For V2O5 (P-1), the question is which biaxial strain in the (100) plane gives a band gap of 1.569 eV within 0.020 eV. It is answered with PBE+D3(BJ) calculations, run in GPAW 26.7.0. Only the settings 0, +1, +2 and +3 % are available for runs.

The first run, at 0 %, gives 1.812 eV. The first run used a setting at one end of the available range, and its result was too high. Only settings on one side of it remain, so the next run uses +2 %, which gives 1.562 eV. This result, 1.562 eV at +2 %, lies within the tolerance, and the search ends after two runs. Between the runs, the value would equal 1.569 eV at roughly +1.94 %.